Data on NaCl (rock salt): pressure and the resulting change in volume per atom

Runs with SCAN in GPAW are used to find the pressure at which NaCl (rock salt) has a change in volume per atom of -10.1 %, to within 0.3 %. Calculations are available only at the following settings: 1, 2, 3 and 4 GPa.

A first calculation at 3 GPa gives -7.9 %. The value is too high. As a single run gives no direction, a second is made at 1 GPa, giving -3.0 %. A linear estimate based on the last two runs gives about 3.9 GPa. Taking the nearest available setting, 4 GPa, the result is -9.9 %. The result agrees with the target of -10.1 % within the tolerance, so the search stops here.